I looked for the strain along [1-100] under uniaxial stress that brings the density of BiSbTeSe2 (R3m) to 7.155 g/cm³, within 0.005 g/cm³, using PBE+D3(BJ) in VASP and trying one setting after another. Runs are possible only at -2, -1, 0, +1 and +2 %, so that is the set of settings to choose from.

To begin with I tried 0 %, which gave 7.105 g/cm³. Since the value was too low and stretching a crystal usually lowers its density, the sensible next step was -2 %. It gave 7.155 g/cm³. Since this lies within the tolerance, the search was complete after two runs.